We search 14 crystals of space group R3m for a minimum optical phonon frequency of 51.8 cm⁻¹ within 5.0 cm⁻¹, running PET-MAD-S 1.6 in UPET 0.3.1 for one candidate after another. The candidates and their known mean atomic masses are listed here.

| candidate | mean atomic mass (u) |
|---|---|
| Ga4CdSb4Se | 95.7 |
| GaAlN2 | 31.2 |
| GaAlP2 | 39.7 |
| AlInAs2 | 72.9 |
| ZnHg4S5 | 102.8 |
| CaScAgN2 | 44.2 |
| LaCuPCl | 67.2 |
| BaAg4SbP | 103.1 |
| HfNbC | 94.5 |
| LuAuPF | 105.5 |
| Y2Hf3PC4 | 79.2 |
| GaAlAs2 | 61.6 |
| MgZnTe2 | 86.2 |
| NaSbTeSe | 87.8 |

Among crystals of space group R3m, a higher mean atomic mass has mostly gone with a lower minimum optical phonon frequency in earlier results. The search uses this to pick candidates. First, BaAg4SbP is calculated, giving a minimum optical phonon frequency of 16.3 cm⁻¹. The value falls short. NaSbTeSe, with a lower mean atomic mass of 87.8 u, is tried next and gives 52.4 cm⁻¹. This crystal matches the target of 51.8 cm⁻¹, and the search ends after two runs.